At which shear strain between [110] and [001] does the mean nearest-neighbour distance of CaCl2 (fluorite) reach 2.866 Å, within 0.002 Å? Calculations with SCAN in VASP answer this. We can compute the crystal only at 0, +1.12, +2.25 and +3.38 %.

The first run, at 0 %, gives 2.891 Å. No setting lies past the first one, and that first run gives a value that is too high. The search therefore turns to the remaining side and tries +1.12 %, which produces 2.879 Å.

A linear estimate from the last two results points to about +2.3 %. We run the closest setting, +2.25 %, and get 2.867 Å. This result lies close enough to the target of 2.866 Å, and the search ends after three runs.